### Setting the work function of CoS (NiAs type) by varying the thickness of a film with (10-10) faces

The task is to find the thickness of a film with (10-10) faces at which CoS (NiAs type) has a work function of 5.197 eV, to within 0.004 eV. Each run uses HSE06 in the unnamed code. Before these calculations, all structures were relaxed with a different method, r2SCAN. Runs can only be done at 5.7, 8.6, 11.4 and 14.3 Å. Nothing in between is available.

At 14.3 Å, the first calculation yields 5.165 eV. Run 1 was at an end of the available range. The value was too low. The search continues on the one remaining side. Setting 11.4 Å gives 5.196 eV. That is close enough to the target of 5.197 eV, so the search stops here after two runs.